Finding the share of Ti replaced by Zr that gives Ti2AlCu (Cmmm) the wanted lattice parameter b

We look for the share of Ti replaced by Zr at which Ti2AlCu (Cmmm) has a lattice parameter b of 7.9036 Å, within 0.0020 Å, and run MACE-MPA-0 calculations in MACE to find it. We pick the answer from 0, 6.25, 12.5 and 25 %, because those are the only settings we can run.

We start at 25 % and get 7.9355 Å.

We begin at the edge of the range and get a value that is too high. This leaves one direction open, so we continue with 12.5 % and obtain 7.9138 Å.

The linear estimate from the last two runs points to about 6.6 %, so we run the nearest setting, 6.25 %, and get 7.9043 Å.

That is within the tolerance, so no further runs are needed.